### Finding the share of Mg replaced by Pb that gives Mg2InSn (Cmmm) a desired lattice parameter a

For Mg2InSn (Cmmm), the share of Mg replaced by Pb is sought at which its lattice parameter a comes to 6.668 Å, within 0.007 Å, by means of PET-OMat-S calculations performed with UPET 0.3.1. Calculations are available only at 0, 6.25, 12.5 and 25 %, so the answer can be given only in terms of these settings.

The first setting tried is 0 %, which gives 6.578 Å. The opening run used a setting at the limit of the range, and its value turned out to be too low. This left only one side of the range open, so the search moved on to 6.25 %, where the value was 6.628 Å. The last two runs, joined by a straight line, suggest that the target lies at about 11.3 %. The next run therefore uses 12.5 %, the nearest setting available, and gives 6.668 Å. The search concludes at 12.5 % with a value of 6.668 Å, meeting the target of 6.668 Å after three runs.